To find a crystal among 11 crystals that contain aluminium with a formation energy of -0.862 eV/atom to within 0.040 eV/atom, sequential PET-OMat-S calculations were carried out in UPET 0.3.1. Prior calculations supplied the mean nearest-neighbour distance for the candidates, which is tabulated as follows.

| candidate | mean nearest-neighbour distance (Å) |
|---|---|
| Al2NiAg (Heusler) | 2.64 |
| YScAlN3 (C2/c) | 2.15 |
| Al3W2 (I4/mmm) | 2.67 |
| Al2Ga2BiAs3 (Fmm2) | 2.52 |
| ZnAl2S4 (spinel) | 2.37 |
| ThAl8Pd4 (I4/mmm) | 2.68 |
| Al4SeS3 (Pm) | 2.34 |
| Al10NiW (P312) | 2.74 |
| ScAl3Ga4S12 (R3) | 2.41 |
| AlCo4Si3Ge4 (I-42m) | 2.37 |
| Al2PtRh (C2/m) | 2.60 |

Among crystals that contain aluminium, a larger mean nearest-neighbour distance had mostly gone with a higher formation energy in earlier results, and this was used to select the next candidate.

The calculation for YScAlN3, the first candidate, yielded -1.473 eV/atom. The result fell short of the target, so a candidate with a larger mean nearest-neighbour distance was calculated next. For ZnAl2S4, with 2.37 Å, the result was -1.025 eV/atom. The last two results, joined by a straight line, pointed to a mean nearest-neighbour distance of about 2.45 Å. Among those left, ScAl3Ga4S12 was closest at 2.41 Å, and it gave -0.843 eV/atom. The result met the target of -0.862 eV/atom within the tolerance, and this crystal was taken as the one sought.